Calculations with PBEsol in Quantum ESPRESSO are used to find the biaxial strain in the (0001) plane at which Sc3GaO6 (R3) has a density of 4.61 g/cm³. A deviation of up to 0.01 g/cm³ is accepted. A run can be set up at -2, -1, 0, +1 and +2 %, but not at any other setting.

The first run, at 0 %, gives 4.52 g/cm³. The current result is too low, and stretching a crystal usually lowers its density. The search therefore continues with −1 %, which gives 4.56 g/cm³. By a linear estimate from the last two runs, the target lies at about −2.3 %. The next run uses the nearest setting, −2 %, and gives 4.61 g/cm³. That meets the target within the tolerance, so the search finishes with three runs.